Target band gap of Ba2HfTiO6 (P4/mmm): scan over pressure

We searched for the pressure that brought the band gap of Ba2HfTiO6 (P4/mmm) to 2.401 eV, within 0.020 eV, using LAK calculations in VASP. Structural relaxation had been carried out earlier with PBE, and the relaxed structures were used as given. Calculations were possible only at 0, 2.5, 5 and 10 GPa, so the search was restricted to these settings.

A first run was made at 0 GPa. It gave 2.266 eV. The first result, obtained at the end of the available range, was too low. Only one direction was left to search, and 5 GPa was tried next. It gave 2.360 eV.

That moved toward the target without reaching it, and we continued to 10 GPa, which gave 2.443 eV. The target of 2.401 eV lay between the results for 5 GPa and 10 GPa, but neither came within the tolerance. The closest was 5 GPa, with 2.360 eV. A straight line between the two results reached the target at about 7.5 GPa.